## Searching crystals of space group Cm for a wanted density

Among 11 crystals of space group Cm, we look for a density of 4.738 g/cm³. A deviation of up to 0.300 g/cm³ is accepted. Candidates are calculated one by one with PET-MAD-S 1.6, using UPET.

For every candidate, we already know the mean atomic mass:

| candidate | mean atomic mass (u) |
|---|---|
| Ta2Nb2CN3 | 75.22 |
| GePb3C6 | 76.63 |
| W2Si3Ge | 87.43 |
| WMoP3N | 64.45 |
| Zn2CdSe3 | 80.01 |
| Li3Cd3Ag6Sn4 | 92.51 |
| GaB4P5 | 26.78 |
| TaNb4N5 | 62.26 |
| Hf2Al3Cu | 83.58 |
| AlGa | 48.35 |
| Si7Ge | 33.65 |

We use a trend from earlier results. In crystals of space group Cm, the density is mostly higher when the mean atomic mass is higher. We calculate WMoP3N first. It gives 7.949 g/cm³. Since the result is too high, we choose a crystal with a lower mean atomic mass. This is Si7Ge, at 33.65 u. Its result is 2.732 g/cm³. From a straight line through the two most recent points, a mean atomic mass of about 45.49 u is expected to meet the target. Among those left, AlGa (48.35 u) is nearest, and its result is 4.872 g/cm³. So this is the crystal we were looking for.